This search asks which biaxial strain in the (001) plane gives NaZnF3 (Pnma) a mean nearest-neighbour distance of 2.1147 Å, with a tolerance of 0.0009 Å. The answer comes from a series of calculations with CHGNet 0.3.0 in the chgnet package. Only -3, -1.5, 0 and +1.5 % are available as settings for the runs, and any answer must be chosen from among them.

The first run is made at 0 % and gives a value of 2.1130 Å.

Since the result so far is too low and since stretching a crystal usually moves its atoms apart, the sensible next step is +1.5 %. Running it gives 2.1152 Å. The result lies within the tolerance, which means the search is finished. Reaching 2.1147 Å took two runs.